Adjusting biaxial strain in the (0001) plane to reach a target volume per atom in Hf2WMo3N6 (P3m1)

At which biaxial strain in the (0001) plane does the volume per atom of Hf2WMo3N6 (P3m1) reach 10.346 Å³, within 0.020 Å³? Calculations with r2SCAN in VASP answer the question. Calculations are available only at -2.25, -1.5, -0.75 and 0 %.

At -2.25 %, the first calculation gives 10.237 Å³.

So far the value is too low. It is known that stretching a crystal usually gives it more volume, and this points to -0.75 % as the next setting. The calculation there gives 10.467 Å³.

The last two runs, joined by a straight line, point to about -1.54 %. The nearest setting on offer is -1.5 %. It gives 10.352 Å³.

That is close enough to the target of 10.346 Å³, and the search stops here.